Search over biaxial strain in the (001) plane for LaRuSi (P4/nmm). Target density of states near the Fermi level: 0.723 states/eV per atom ± 0.006 states/eV per atom. Method PBEsol, program Elk. Only -4.5, -3, -1.5 and 0 % are open for calculation.

The first calculation, at -3 %, returns 0.811 states/eV per atom. Too high, and the direction is not yet known. Second run at 0 %: 0.724 states/eV per atom. This is within tolerance of the target, so the search ends.